There are 10 crystals that contain tantalum to choose from. We want one whose formation energy is -2.797 eV/atom, to within 0.100 eV/atom. The formation energy is calculated for each candidate in turn, with the unnamed code at the r2SCAN level.

The mean atomic mass is already known for every candidate. It is listed below.

| candidate | structure | mean atomic mass (u) |
|---|---|---|
| Zr2Ta2ReW | C2/m | 152 |
| KLiTa2O6 | Fm-3m | 50 |
| Ta2AsP | P-6m2 | 117 |
| HfTa3C4 | I4/mmm | 96 |
| TaNbAg2 | P4/mmm | 122 |
| HfTaSi | P4/nmm | 129 |
| Ta3Mo3C5N | P2 | 75 |
| TaNbSi2 | Immm | 83 |
| TiTaN2 | I4_1/amd | 64 |
| Sc2TaVO8 | I-4 | 37 |

We pick candidates using earlier results for crystals that contain tantalum. In that group, mean atomic masses and formation energies mostly rise together.

The search begins with Ta3Mo3C5N, which gives -0.397 eV/atom. The result is above the target. The next candidate should have a lower mean atomic mass. We take Sc2TaVO8, whose mean atomic mass is 37 u, and get -3.271 eV/atom. A straight line through the last two results puts the target at a mean atomic mass of about 43 u. Of the remaining candidates, KLiTa2O6 comes nearest (50 u). It gives -2.848 eV/atom. This is the crystal the search was after. It took three runs to find it.